Matching a desired mean nearest-neighbour distance across crystals that contain copper

Which of 11 crystals that contain copper has a mean nearest-neighbour distance of 2.78 Å, within 0.02 Å? The mean nearest-neighbour distance is determined for one candidate at a time with VASP 6.6.1 using PBEsol.

Each candidate's mean atomic mass, known from the outset, is collected in the table that follows.

```
candidate	mean atomic mass (u)
Co2Ni2Cu (Immm)	59.8
Cu3Rh (Cu3Au type)	73.4
AlNiCu2 (P2/m)	53.2
Ba2CuWO6 (P4/mmm)	61.8
AlCu (P4/nmm)	45.3
CuAsN2 (C2)	41.6
Al2Co5Cu (P3m1)	51.5
CoCu4Ag (R-3m)	70.2
InCu2Sn (P-6m2)	90.2
CuPt2Pb (Heusler)	165.2
Ni6CuAu5 (Pmm2)	116.7
```

Earlier results for crystals that contain copper show that those with a higher mean atomic mass mostly have a larger mean nearest-neighbour distance, and this trend guided the choice of candidates.

Beginning with InCu2Sn, one obtains a mean nearest-neighbour distance of 2.59 Å. Too low a result leads next to Ni6CuAu5, whose mean atomic mass of 116.7 u is higher, and the calculation gives 2.47 Å. The result for Ni6CuAu5 has moved away from the target, contrary to the rule of thumb, so the mean atomic mass is evidently not all that matters. Because the last value is too low, CuPt2Pb is chosen next for its higher mean atomic mass of 165.2 u, yielding 2.77 Å. This value matches the target of 2.78 Å within the tolerance, so this crystal is the one sought.